Which of the crystals that contain nitrogen has the wanted band gap

The task: find, among 10 crystals that contain nitrogen, a crystal whose band gap equals 1.02 eV to within 0.04 eV. HSEsol calculations in the unnamed code handle one candidate at a time. Before these calculations, r2SCAN relaxes the crystal structures.

For each candidate, the mean atomic mass is already known:

| candidate | mean atomic mass (u) |
|---|---|
| Y5Sc3In4N12 (I-4m2) | 50.3 |
| ScAl2InN4 (P4/mmm) | 33.7 |
| Y7ScIn4N12 (I4/mmm) | 53.9 |
| Hf2AlN (P6_3/mmc) | 99.5 |
| LuScGa6N8 (C2/m) | 46.9 |
| Sc2InN3 (P-3m1) | 41.1 |
| Sc2InN3 (P4/mmm) | 41.1 |
| Si3N4 (Fd-3m) | 20.0 |
| ScAl2GaN4 (P4/mmm) | 28.1 |
| GaIn3N4 (Pm) | 58.8 |

Among crystals that contain nitrogen, a higher mean atomic mass mostly goes with a smaller band gap, according to earlier results. This guides our choice of candidates.

First we compute Si3N4 and find a band gap of 4.68 eV. We need a higher mean atomic mass and take Hf2AlN, with 99.5 u. It returns 0.00 eV. Too low, so we turn to a lower mean atomic mass and pick GaIn3N4 (58.8 u). The result is 0.99 eV. With this the target 1.02 eV is reached, and this crystal is our answer. The search uses three runs.